# Screening crystals that contain hafnium for a chosen formation energy

To find the crystal among 12 crystals that contain hafnium whose formation energy is -3.406 eV/atom, within 0.100 eV/atom, the candidates were calculated one by one with the unnamed plane-wave code at the r2SCAN+D3(BJ)-ATM level.

The table below gives the mean nearest-neighbour distance for each candidate, taken from earlier calculations.

<table>
<tr><th>candidate</th><th>structure</th><th>mean nearest-neighbour distance (Å)</th></tr>
<tr><td>ZrHfO4</td><td>Cmmm</td><td>2.089</td></tr>
<tr><td>ZrHfO4</td><td>Pmmn</td><td>2.066</td></tr>
<tr><td>HfMoCN</td><td>P3m1</td><td>2.207</td></tr>
<tr><td>Sr2HfGeO6</td><td>Fm-3m</td><td>2.085</td></tr>
<tr><td>Zr2HfTiO8</td><td>I-4</td><td>1.973</td></tr>
<tr><td>HfTiN2</td><td>Pmmn</td><td>2.172</td></tr>
<tr><td>Hf2CN4</td><td>P-3m1</td><td>1.713</td></tr>
<tr><td>Zr2HfAlN</td><td>Cmcm</td><td>2.378</td></tr>
<tr><td>ZrHfTi2O8</td><td>Cm</td><td>1.905</td></tr>
<tr><td>HfNb2SnS8</td><td>P3m1</td><td>2.514</td></tr>
<tr><td>ZrHfSn2S8</td><td>Pm</td><td>2.542</td></tr>
<tr><td>Hf3N4</td><td>I-43d</td><td>2.048</td></tr>
</table>

Since earlier results for crystals that contain hafnium show that a larger mean nearest-neighbour distance generally comes with a higher formation energy, this was used as a guide in the search. I started with ZrHfSn2S8, and its formation energy comes out as -1.208 eV/atom. The value is above the target, so the search moves to a candidate with a smaller mean nearest-neighbour distance. This is ZrHfO4 (Cmmm), whose mean nearest-neighbour distance is 2.089 Å, and it gives -3.746 eV/atom. According to a straight line through the last two results, a mean nearest-neighbour distance of about 2.150 Å should meet the target. The closest of the remaining crystals is HfTiN2, with 2.172 Å, which gives -1.869 eV/atom. After three runs, the search ends without a match. Judging from the results so far and the rule that guided the search, the crystal we are looking for should have a mean nearest-neighbour distance between 2.089 Å and 2.172 Å, yet none of the candidates still untried falls in that range. The closest result came from ZrHfO4 (Cmmm), with -3.746 eV/atom.